The search looks among 12 sheets that contain oxygen for one with a minimum direct gap of 2.52 eV, within 0.08 eV. Each candidate is calculated in turn with vdW-DF-C09 in SIESTA 5.4.2. The table lists the candidates with their mean nearest-neighbour distance. The values come from earlier calculations.

```
candidate          form  mean nearest-neighbour distance (Å)
ZnMoO4     single layer                               1.8481
MoO3           2 layers                               1.7788
PbO            2 layers                               2.3513
SnO        single layer                               2.2599
PtO2           3 layers                               2.0393
IO3        single layer                               1.9338
MgPb3O4        2 layers                               2.1466
MgSn3O4    single layer                               2.0984
YIO            2 layers                               2.6030
BrO3       single layer                               1.7501
MoSnO5     single layer                               1.8841
WMoO6          2 layers                               1.7903
```

In sheets that contain oxygen, the mean nearest-neighbour distance and the minimum direct gap mostly rise together, as earlier results show. Those with a larger mean nearest-neighbour distance thus tend to have a larger minimum direct gap. This guided the search.

SnO is calculated first. Its minimum direct gap comes out as 3.20 eV. The result is above the target. So the next candidate has a smaller mean nearest-neighbour distance: PtO2, at 2.0393 Å. It gives 1.95 eV. A straight line through the two latest results points to a mean nearest-neighbour distance near 2.1399 Å. MgPb3O4 has a mean nearest-neighbour distance of 2.1466 Å, the closest among those left. The result is 2.50 eV. This is the crystal that was looked for. No further crystals were checked.